# Pressure as a means of setting the mean nearest-neighbour distance of TiC (rock salt)

At what pressure does the mean nearest-neighbour distance of TiC (rock salt) reach 2.128 Å, within 0.001 Å? We answer this with GFN1-xTB calculations in tblite 0.8.0. Runs are limited to 0, 2.5, 5 and 7.5 GPa, and no intermediate settings are available.

We begin at 0 GPa, which gives 2.140 Å. So far the value is too high. It is known that pressure usually brings the atoms closer together. The search therefore moves to 5 GPa, which gives 2.127 Å. The result is within the tolerance of the target value, so no further runs are needed.